**Solving for the biaxial strain in the (0001) plane at which AlGa2N3 (P3m1) reaches a target minimum direct gap**

Task: find the biaxial strain in the (0001) plane that brings the minimum direct gap of AlGa2N3 (P3m1) to 2.92 eV. The result may deviate by 0.01 eV. We compute with r2SCAN in VASP 6.6.1. The available settings are -2, -1, 0, +1 and +2 %. No others can be used.

We start at 0 %. The result is 2.89 eV. The value lies below the target. The direction is not yet known. So we try −2 %, which gives 2.94 eV. From the last two runs, a straight line gives about −1.2 %. We take −1 %, the nearest setting. It returns 2.92 eV. That lies within the tolerance. The search took three runs.

Each run described above appears once in the next table. The rows follow the order of the calculations.

| strain (%) | minimum direct gap (eV) |
|---|---|
| 0 | 2.89 |
| −2 | 2.94 |
| −1 | 2.92 |